For Sc4InB2N7 (Cm), I searched for the biaxial strain in the (001) plane that gives a volume per atom of 11.962 Å³, within 0.010 Å³. The runs used PBE in VASP. I can only run it at -1, -0.5, 0, +0.5 and +1 %.

Starting at 0 %, I got 11.841 Å³.

Right now the value is too low. Since stretching a crystal usually gives it more volume, I moved to +1 %. The value there is 11.969 Å³. This is close enough to 11.962 Å³. The search ends after two runs.